This section seeks, among 8 crystals with the half-Heusler structure, a crystal whose electronic permittivity equals 5.08 to within 0.50, with each candidate calculated in turn using PBE as implemented in VASP 6.6.1.

As a starting point, the table below collects the band gap of each candidate, as obtained in earlier calculations.

```
candidate  band gap (eV)
LiMgN                2.3
ZrSO                 1.2
TiPtGe               0.9
TiPtSi               0.9
TiPtSn               0.8
LiMgAs               1.4
ZrPtSi               1.3
NaBeAs               1.6
```

Earlier results for crystals with the half-Heusler structure show that those with a larger band gap mostly have a lower electronic permittivity, and this trend guides the choice of candidates.

The first candidate is TiPtSi, and its electronic permittivity is calculated to be 18.27. Because the value exceeds the target, LiMgN is tried next, since its band gap of 2.3 eV is larger. It returns 5.06. This crystal thus meets the target of 5.08, which concludes the search.